Finding the pressure at which BeSe (NiAs type) reaches a target mean nearest-neighbour distance

For BeSe (NiAs type), which pressure brings the mean nearest-neighbour distance to 2.4122 Å? We accept a result within 0.0030 Å. Calculations are done with HSE06, using the unnamed code. The available settings are 0, 2, 4, 6 and 8 GPa. No other values can be run.

The first run is at 0 GPa. It gives 2.4446 Å. The current result is too high. We know that pressure usually brings the atoms closer together. So we move to 2 GPa. The result there is 2.4283 Å. The linear estimate from the last two runs is about 4.0 GPa. We take 4 GPa, the closest available setting. The result is 2.4134 Å. Close enough. The search stops after three runs.

All runs so far are collected in the table below, in order.

\begin{tabular}{lr}
\hline
pressure (GPa) & mean nearest-neighbour distance (Å) \\
\hline
0 & 2.4446 \\
2 & 2.4283 \\
4 & 2.4134 \\
\hline
\end{tabular}